Tuning LaScO3 (Pnma) to a chosen volume per atom by varying the biaxial strain in the (001) plane

The question here is at which biaxial strain in the (001) plane the volume per atom of LaScO3 (Pnma) reaches 13.912 Å³, within 0.040 Å³. We answer it with MACE-MPA-0 calculations in MACE. Runs can be done at -2.4, -1.2, 0, +1.2 and +2.4 %, but not at any setting in between or beyond.

The first run, at 0 %, gives 13.534 Å³. So far the value is too low. Since stretching a crystal usually gives it more volume, the next setting to try is +1.2 %, which gives 13.726 Å³. From a straight line through the two latest results, the target should be reached at about +2.4 %. Running at +2.4 %, the nearest option, gives 13.916 Å³. This result is close enough, so no further runs are needed.